Target: a volume per atom of 20.3 Å³, within 0.4 Å³. Candidates: 11 crystals of space group I4/mmm. Method: PBEsol in VASP, one calculation per candidate. The table below gives the known mean atomic mass of each candidate.

```
candidate,mean atomic mass (u)
MoGe2,80
Zr2Au,126
YScGe,69
Nb2Cu3,75
Fe2CoO3,36
Al3Ni,35
Co2Ni3Si10,38
Hf2GeO6,58
Ba4TaNbRu2O12,61
Y4AlN5,45
Sr2Mg3As2O2,48
```

For crystals of space group I4/mmm, earlier data suggest the mean atomic mass and the volume per atom mostly rise together: a higher mean atomic mass usually means a larger volume per atom. This steers the search.

The first candidate is Al3Ni, with a volume per atom of 13.9 Å³.

Below target. Next is Nb2Cu3, chosen for its higher mean atomic mass (75 u), and it gives 14.0 Å³.

Too low, so the next pick has a higher mean atomic mass. That is Zr2Au, at 126 u, and it comes out at 20.5 Å³.

This crystal fits the target, and the search ends here.